The aim is to find the biaxial strain in the (001) plane that brings the density of CoCuTe4 (P2_1/c) to 8.125 g/cm³ within 0.030 g/cm³. We calculate this with LDA in SIESTA. We compute this quantity only at -1.5, 0, +1.5 and +3 %.

The first run, at 0 %, gives 8.310 g/cm³. So far the value is too high. The known trend that stretching a crystal usually lowers its density points toward +3 %, and the run there produces 7.967 g/cm³. From a linear estimate, the target lies at about +1.6 %. The nearest setting we can use is +1.5 %, and it yields 8.139 g/cm³. This run satisfies the tolerance and completes the search.